We want to find the biaxial strain in the (110) plane at which In (I4/mmm) has a Drude plasma energy of 10.678 eV, within 0.009 eV. The runs are done with r2SCAN, using the unnamed code. We should keep in mind that runs can only be made at the following settings: 0, +0.5, +1 and +1.5 %.

The first run, at 0 %, gives 10.850 eV.

With the first run at one end of the range and its value too high, there is only one direction left to search. +1 % comes next and yields 10.727 eV.

A linear estimate from the last two runs puts the target at roughly +1.40 %. The nearest setting is +1.5 %, which gives 10.675 eV.

The result is close enough to the target of 10.678 eV, and no further runs are needed.